Which of 12 crystals of space group Fm-3m has a density of states near the Fermi level of 1.20 states/eV per atom, within 0.04 states/eV per atom? We calculate the density of states near the Fermi level one candidate at a time with vdW-DF-cx in SIESTA. Each candidate's volume per atom, taken from earlier calculations, is listed in the table.

```
candidate  volume per atom (Å³)
BaCaNb2O6                 13.26
Rb2WCl6                   26.30
Rb2AgPdF6                 16.23
BaNb2PbO6                 13.55
BaSrNb2O6                 13.43
Na2AgPdF6                 15.53
Zn6Mo                     15.41
K2AgPdF6                  15.93
Cs2AgPdF6                 16.86
LaSc3                     26.33
LaMg3                     26.06
RbW2O6                    13.17
```

For crystals of space group Fm-3m, earlier results link a larger volume per atom mostly to a higher density of states near the Fermi level. This guides the selection. For LaSc3, the first candidate, the density of states near the Fermi level is 1.56 states/eV per atom. The value is too high. LaMg3, with a smaller volume per atom (26.06 Å³), gives 0.51 states/eV per atom. Too low. A larger volume per atom is needed, so Rb2WCl6 (volume per atom 26.30 Å³) is calculated, giving 1.18 states/eV per atom. This is the crystal sought, found after three runs.